Target density for KSrCO3F (P-6m2), varying the biaxial strain in the (0001) plane

For KSrCO3F (P-6m2), the biaxial strain in the (0001) plane is varied until the density is 3.22 g/cm³ within 0.01 g/cm³. Each run is a PBEsol calculation in VASP 6.6.1. Runs are possible only at -3, -2, -1 and 0 %.

At 0 % the result is 3.06 g/cm³.

Stretching a crystal usually lowers its density. With the current value too low, that points to -2 %, which gives 3.17 g/cm³.

By a straight line through the last two points, the target lies at about -2.9 %. The run at -3 %, the closest setting available, gives 3.22 g/cm³.

Close enough to 3.22 g/cm³, and the search stops here.